## Finding the biaxial strain in the (001) plane at which Ti4Al3CoCu8 (P4/mmm) reaches a target strain normal to the plane

Using PET-OMat-S in UPET 0.3.1, we search for the biaxial strain in the (001) plane at which the strain normal to the plane of Ti4Al3CoCu8 (P4/mmm) equals -2.841 % to within 0.300 %. The calculations, however, can be carried out only at -1.6, -0.8, +0.8 and +1.6 %, so any answer has to come from among these settings.

The first run, at +0.8 %, gives -1.315 %. To correct a value that is too high, we use the fact that a crystal that is stretched in a plane usually gets thinner across it. It points to +1.6 % as the next setting, for which we find -2.636 %. This meets the target of -2.841 % within the tolerance, which brings the search to an end.